We want to find, among 12 crystals with the wurtzite structure, a crystal with a minimum direct gap of 4.29 eV, allowing 0.10 eV either way. The minimum direct gap is calculated for one candidate after another with PBE+D3 in SIESTA.

Before starting, it helps to list what we already know: the mean atomic mass of every candidate.

```json
[
  {"candidate": "ZnTe", "mean atomic mass (u)": 96},
  {"candidate": "BP", "mean atomic mass (u)": 21},
  {"candidate": "ZnO", "mean atomic mass (u)": 41},
  {"candidate": "CdS", "mean atomic mass (u)": 72},
  {"candidate": "GaP", "mean atomic mass (u)": 50},
  {"candidate": "BeTe", "mean atomic mass (u)": 68},
  {"candidate": "GaN", "mean atomic mass (u)": 42},
  {"candidate": "ZnS", "mean atomic mass (u)": 49},
  {"candidate": "CuI", "mean atomic mass (u)": 95},
  {"candidate": "BeO", "mean atomic mass (u)": 13},
  {"candidate": "BeSe", "mean atomic mass (u)": 44},
  {"candidate": "MgTe", "mean atomic mass (u)": 76}
]
```

A useful pattern from earlier results: among crystals with the wurtzite structure, a higher mean atomic mass mostly comes with a smaller minimum direct gap. We will use this as a guide.

Starting with GaN, we get a minimum direct gap of 1.83 eV.

To bring the value up toward the target, we try BeO, with a lower mean atomic mass of 13 u. The result is 7.50 eV.

If the mean atomic mass and the result were linked by a straight line, the target would sit at about 29 u. We choose BP, whose mean atomic mass of 21 u is closest, and get 2.76 eV.

The search is now finished, and it has not found the crystal we were after. From the rule behind the search and the values computed so far, the mean atomic mass should fall between 13 u and 21 u. Checking the remaining candidates shows that none of them is in this range. The nearest result came from BP, at 2.76 eV.